Our aim is to find the biaxial strain in its plane at which NaBiCl4 (single layer) has a mean nearest-neighbour distance of 2.7142 Å, within 0.0007 Å. To this end we carry out a series of PBEsol calculations in GPAW. In answering this, we are restricted to the settings at which a run can be made, namely 0, +1, +2 and +4 %.

The first run, at 0 %, gives 2.7102 Å.
To correct a value that is too low, we use the fact that stretching a crystal usually moves its atoms apart. It points to +2 % as the next setting, for which we find 2.7175 Å.
By a linear estimate from the last two runs, the target should lie at about +1.1 %. The run at +1 %, the nearest setting available, gives 2.7138 Å.
That falls within the tolerance, so no further runs are needed, and the search is complete after three runs.